The task is to find the share of Sr replaced by Pb at which the density of Sr (fcc) reaches 10.3 g/cm³, within 0.4 g/cm³. Each run is a PBE calculation in CP2K. Runs are available only at the following settings: 0, 37.5, 50, 75 and 100 %.

The search starts at 75 %, where the result is 8.9 g/cm³. Too low, but a single run cannot show which way to move. The second run, at 50 %, yields 6.8 g/cm³. The last two runs define a straight line that meets the target at about 92 %. The nearest possible setting, 100 %, yields 10.5 g/cm³. This value is close enough to the target, and the search stops here.